We determine the strain along [100] under uniaxial stress at which the volume per atom of KLiSe (P4/nmm) reaches 25.045 Å³ to within 0.020 Å³, using PET-OMat-S calculations in UPET. The search is restricted to the discrete settings -0.8, 0, +0.8 and +1.6 %.

A first run is performed at 0 % and gives 24.938 Å³. The result to date is too low. It is established that stretching a crystal usually gives it more volume, so the search continues with +1.6 %, for which a value of 25.148 Å³ is obtained. The last two runs, joined by a straight line, indicate a setting of about +0.82 %. The nearest available choice is +0.8 %, returning 25.040 Å³. Agreement with 25.045 Å³ is thus achieved within the tolerance, concluding the search after three runs.